The search varies the biaxial strain in the (001) plane until the density of Zr3Ti4NbSi8 (Pmm2) matches 5.12 g/cm³ within 0.01 g/cm³, using MACE-MPA-0 in MACE. Runs are possible at -1.6, -0.8, 0, +0.8 and +1.6 % only.

Starting at 0 %, the calculation gives 5.04 g/cm³. The current value is too low. It is known that stretching a crystal usually lowers its density. This points the search to -1.6 %, and the run there gives 5.12 g/cm³. With this result inside the tolerance, the search concludes after two runs.